ZrO2 (P4_2/nmc): finding the biaxial strain in the (001) plane that gives the wanted birefringence

The task: find the biaxial strain in the (001) plane at which ZrO2 (P4_2/nmc) has a birefringence of -0.090, within 0.002. We use PBEsol in VASP for each run. Only a fixed set of settings can be run: -1.5, -1, -0.5 and 0 %.

The first run, at 0 %, gives -0.126. The first run sat at one end of the settings, and the value was too low. There is nowhere to go but the other way. So the next run uses −0.5 %, which gives -0.115.

The linear estimate from the last two runs is about −1.64 %. The nearest setting is −1.5 %. There we get -0.089. That falls within the tolerance. We are done after three runs.

Below is a list of every run just described, kept in the order they were carried out.

```
strain (%)	birefringence, extraordinary less ordinary index
0	-0.126
-0.5	-0.115
-1.5	-0.089
```